The question here is at which biaxial strain in the (0001) plane the mean nearest-neighbour distance of SnGeSiC (P3m1) reaches 2.209 Å, within 0.001 Å, and calculations with PBE in the unnamed code are used to answer it. Runs are possible at no settings other than 0, +0.8, +1.6 and +2.4 %, so the question can be answered only to within the spacing of this set.

We begin at 0 %, where the calculation gives 2.196 Å.

It is known that stretching a crystal usually moves its atoms apart. With the current value too low, this fixes the side on which the search must continue, and the run with +1.6 % returned 2.209 Å. The result falls within the tolerance of the target, and the search is complete after two runs.